Which of 10 crystals of three elements has an elastic constant C11 of 121.61 GPa, within 5.00 GPa? The elastic constant C11 is calculated for one candidate at a time with HSE06+D3 in VASP. Before the search starts, the volume per atom of the candidates is already available from earlier calculations. The values are collected here.

| candidate | structure | volume per atom (Å³) |
|---|---|---|
| ScSiSe3 | P-31m | 24.90 |
| SeCO | R3m | 25.63 |
| Zr2SeS3 | P-3m1 | 23.95 |
| ScSiS3 | P-31m | 21.84 |
| Al2TeSe | P3m1 | 28.39 |
| Ga2TeSe | P3m1 | 27.95 |
| ScSiTe3 | P-31m | 30.90 |
| CSO | R3m | 22.89 |
| Zr2Se3S | P-3m1 | 25.31 |
| TeCO | R3m | 30.22 |

A guide for the search comes from earlier results for crystals of three elements. Within this group, a larger volume per atom mostly goes with a lower elastic constant C11. The first candidate is Ga2TeSe, with an elastic constant C11 of 86.21 GPa. The result lies below the target, which points to a smaller volume per atom. The next candidate is SeCO, with 25.63 Å³, and it gives 6.76 GPa. The result for SeCO moved away from the target, against the rule of thumb, so the volume per atom is not all that counts. The search continues. Since the value is too low, the next crystal should have a smaller volume per atom. The choice is ScSiS3, at 21.84 Å³, and it yields 119.70 GPa. This crystal is the one that was looked for, so the search ends here.